## Selection from crystals of space group R-3m on the basis of volume per atom

For a set of 11 crystals of space group R-3m, a candidate with a volume per atom of 9.8 Å³, within 0.3 Å³, was sought. The calculations were performed with VASP and PBE+U, one candidate at a time.

The table below summarizes the mean atomic mass of the candidates, which was known prior to the search.

| candidate | mean atomic mass (u) |
|---|---|
| LaV5O12 | 33 |
| Cr2In2O7 | 41 |
| EuEr2Mn9 | 82 |
| Eu5W2B6 | 92 |
| GdCo12B6 | 49 |
| Gd2Fe15Pt2B3 | 72 |
| Ba2MnB2O6 | 41 |
| Mn3Pb2O8 | 54 |
| GdNb6Sn4Pb | 116 |
| Na4Co3BiO8 | 38 |
| Co6PtGe2O9 | 47 |

For crystals of space group R-3m, earlier results indicate that the volume per atom is mostly larger when the mean atomic mass is higher. This relation was applied in selecting the candidates.

A value of 12.8 Å³ was obtained for the first candidate, Gd2Fe15Pt2B3.

The result lay above the target. Accordingly, a candidate with a lower mean atomic mass was selected, namely GdCo12B6 (49 u), which gave 9.9 Å³.

Since this result lies within the tolerance, the search was concluded with this crystal.